**The minimum direct gap of crystals of space group Cm that contain oxygen and a search for a target value**

This part looks for a crystal among 11 crystals of space group Cm that contain oxygen whose minimum direct gap is 1.388 eV, with a tolerance of 0.060 eV. Candidates are calculated one after the other with r2SCAN, using VASP 6.6.1. For the relaxation of the crystal structures, rev-vdW-DF2 was used, a different method from the one behind these values.

Before the search starts, the mean atomic mass of each candidate is known. The values are given below.

| candidate | mean atomic mass (u) |
|---|---|
| Mg3GeO4 | 26.19 |
| Mg2GePbO4 | 49.05 |
| SnPbO2 | 89.48 |
| Ge3Pb5O8 | 86.37 |
| Zn7GeO8 | 41.14 |
| Mg2CdGeO4 | 37.21 |
| ZnGeSn2O4 | 54.93 |
| MgGeO2 | 32.23 |
| ZnSn7O8 | 64.02 |
| GeSn7O8 | 64.47 |
| Mg2GeSnO4 | 37.99 |

Among crystals of space group Cm that contain oxygen, the minimum direct gap has mostly been found to decrease as the mean atomic mass becomes higher in earlier results, so this helped decide which candidate to try next.

The first candidate is ZnSn7O8, and its minimum direct gap comes out as 0.622 eV. Since the result is below the target, a crystal with a lower mean atomic mass is chosen next. This is Zn7GeO8, whose mean atomic mass is 41.14 u, and it gives 1.417 eV. After two runs, Zn7GeO8 is found to meet the target, with 1.417 eV.